For CrPd4 (I4/m), the maximum atomic spin moment should be 3.28 μB, within 0.01 μB. Which share of Pd replaced by Pt gives this? r2SCAN calculations in the unnamed plane-wave code are used to find out. We can run the calculation at 0, 25, 62.5, 75 and 100 % only.

Start at 0 %. The result is 3.49 μB.

Run one used an end setting and came out too high. That leaves settings on one side only. Next is 62.5 %, which gives 3.33 μB.

The last two runs give a straight line. It reaches the target at about 82 %. We run at 75 %, the nearest setting, and get 3.28 μB.

The search ends here. At 75 %, the value is 3.28 μB, within the tolerance.